This part of the data set asks at which strain along [001] under uniaxial stress the uniaxial stress of Ti3NiSi4 (Pm) reaches 0.398 GPa, within 0.040 GPa. The answer comes from calculations with PBE in VASP. The data set contains runs for -1.5, -0.75, +0.75 and +1.5 %, and for no other settings.

A first run is made at -1.5 %. It gives -0.514 GPa.

The value so far is too low. Since more stretching needs more tensile stress, the next run uses -0.75 %, which gives -0.274 GPa.

Drawing a straight line through the last two results puts the target near +1.35 %. The closest setting that can be used is +1.5 %, and it gives 0.491 GPa.

Since the results at -0.75 % and +1.5 % lie on either side of the target, a run is made at +0.75 % in between. The result is 0.272 GPa.

No setting meets the tolerance. The target of 0.398 GPa lies between the results for +0.75 % and +1.5 %, which are neighbouring settings, but neither result is close enough. The closest is +1.5 %, with 0.491 GPa. A straight line between the two results reaches 0.398 GPa at about +1.18 %.

The runs described above are summarised in the table below, in the order in which they were performed.

```json
[
  {"strain (%)": -1.5, "uniaxial stress (GPa)": -0.514},
  {"strain (%)": -0.75, "uniaxial stress (GPa)": -0.274},
  {"strain (%)": 1.5, "uniaxial stress (GPa)": 0.491},
  {"strain (%)": 0.75, "uniaxial stress (GPa)": 0.272}
]
```